Minimum direct gap as a selection criterion for crystals of three elements

This section describes a search among 10 crystals of three elements for a minimum direct gap of 0.4 eV, with a tolerance of 0.1 eV. Calculations are performed with LDA in GPAW 26.7.0, one candidate at a time. The crystal structures used here had been relaxed beforehand with r2SCAN. The candidates are listed below together with their mean atomic mass, which is known beforehand.

| candidate | structure | mean atomic mass (u) |
|---|---|---|
| ScIn2N3 | Immm | 52.8 |
| ZnCd2Se3 | I-4m2 | 87.9 |
| K3ScCl6 | Fm-3m | 37.5 |
| Li4HgP2 | R-3m | 41.5 |
| K6ZnTe4 | P6_3mc | 73.7 |
| GaAl3N4 | Cm | 25.8 |
| Li7VAs4 | C2/c | 33.3 |
| HfGeO4 | P6_3mc | 52.5 |
| TaCd2N3 | C2/m | 74.6 |
| Li3PO4 | Pnma | 14.5 |

For crystals of three elements, it is known from earlier results that a higher mean atomic mass is mostly accompanied by a smaller minimum direct gap. This trend is used to select the next candidate.

For HfGeO4, the first candidate, the calculated minimum direct gap is 4.5 eV. A higher mean atomic mass is sought in the next candidate because the last result lies above the target. This leads to TaCd2N3, with 74.6 u, which gives 1.1 eV. This result is above the target, so a crystal with a higher mean atomic mass is taken next: ZnCd2Se3, whose mean atomic mass is 87.9 u. It gives 0.4 eV. The target is thereby met within the tolerance, and this crystal is taken as the one looked for.